Which of the crystals of three elements has the wanted density

Among 10 crystals of three elements, we look for one with a density of 5.64 g/cm³, to within 0.20 g/cm³. Each candidate is calculated in turn with PBE, using VASP.

The following table shows the mean atomic mass, which is known for every candidate.

| candidate | mean atomic mass (u) |
|---|---|
| TaBiO (P-6m2) | 135.3 |
| K6SbP (Fm-3m) | 48.4 |
| Sn2Bi2S (P-3m1) | 137.5 |
| Ga2Te2S (P-3m1) | 85.3 |
| HfMoTe5 (P3m1) | 130.3 |
| MgSiC2 (R-3m) | 19.1 |
| Ti2Te2S (R-3m) | 76.6 |
| KPrI4 (F-43m) | 114.6 |
| PrInBr4 (I4/mmm) | 95.9 |
| LiMg3Cl6 (P-31m) | 29.3 |

Earlier results for crystals of three elements show that those with a higher mean atomic mass mostly have a higher density, and this guides the choice.

We start with LiMg3Cl6, which gives 2.02 g/cm³.

Since the value is too low, we pick a candidate with a higher mean atomic mass. That is Ti2Te2S, at 76.6 u, which yields 5.58 g/cm³.

That matches the target of 5.64 g/cm³, so this crystal is the one sought.